At what pressure does the density of AlBAsN (P-6m2) come to 3.785 g/cm³ within 0.020 g/cm³? I determined this with PBE+D3 calculations in CP2K 2026.2. The available runs cover 0, 1.5, 3 and 4.5 GPa and nothing in between.

At 0 GPa the result is 3.334 g/cm³. With the value too low, I used what is known from physics: pressure raises the density. That pointed me to 3 GPa, and the run gave 3.668 g/cm³. By a linear estimate from the last two runs, the target lies near 4.1 GPa. I run the closest available setting, 4.5 GPa, and get 3.790 g/cm³. This result meets the target within the tolerance, and three runs were enough.

Each run discussed in this entry appears in the following table, in the order it was made.

```
pressure (GPa)  density (g/cm³)
0                         3.334
3                         3.668
4.5                       3.790
```